### Adjustment of the in-plane stress of Al3SbAs2 (P3m1) by variation of the biaxial strain in the (0001) plane

The in-plane stress of Al3SbAs2 (P3m1) is to be brought to 0.66 GPa, within 0.10 GPa, by choice of the biaxial strain in the (0001) plane. Runs at several settings are calculated with PBEsol in VASP. Runs can be performed at the following settings only: -1, -0.5, +0.5 and +1 %.

First, -1 % is tried. This gives -1.46 GPa.

Because more stretching needs more tensile stress, a value that is too low indicates on which side the next setting should lie. The setting -0.5 % was taken and yielded -0.72 GPa.

A straight line through the last two runs reaches the target at about +0.43 %. The nearest available setting, +0.5 %, gives 0.69 GPa.

0.69 GPa at +0.5 % is within the tolerance, so the target is met.